The aim is to find, among 14 crystals of three elements, one with an effective hole mass of 1.5 mₑ within 0.1 mₑ. Candidates are calculated one by one using PBEsol in the unnamed code.

For reference, the table below lists the band gap of every candidate, taken from earlier calculations.

| candidate | structure | band gap (eV) |
|---|---|---|
| In5AsP4 | Imm2 | 0.3 |
| Ge2SnC3 | Cm | 1.3 |
| La4Y2O9 | R3 | 3.9 |
| ZrAl2O5 | Cmcm | 4.8 |
| TlAgSe | Pnma | 0.4 |
| Na2TeO3 | Pma2 | 2.5 |
| Al5Sb3P2 | R3m | 0.3 |
| Al6As5P | Cm | 1.3 |
| MgGeO2 | P2_1/m | 2.1 |
| SrSeO3 | P2_1/m | 3.6 |
| Si2CN4 | P2_1/m | 2.0 |
| Al4As3P | P-43m | 1.2 |
| Mg5ZnSe6 | P4/mmm | 0.6 |
| SiSn5C6 | P31m | 1.5 |

In earlier results for crystals of three elements, crystals whose band gap is larger mostly have an effective hole mass that is larger as well. This trend steers the search. First, Ge2SnC3 is calculated, giving 0.3 mₑ. Since the value is too low, SrSeO3 is tried next because of its larger band gap of 3.6 eV. Its result is 1.9 mₑ. Drawing a straight line through the two most recent results points to a band gap near 3.0 eV. We therefore try Na2TeO3 (2.5 eV) and obtain 1.8 mₑ. Since the value is too high, MgGeO2 is tried next because of its smaller band gap of 2.1 eV. Its result is 1.1 mₑ. After four runs, the workflow stops without finding a suitable crystal. The rule that guided the search, taken together with the values obtained, places the required band gap between 2.1 eV and 2.5 eV. No untried candidate lies within that interval. The nearest value came from Na2TeO3, with 1.8 mₑ.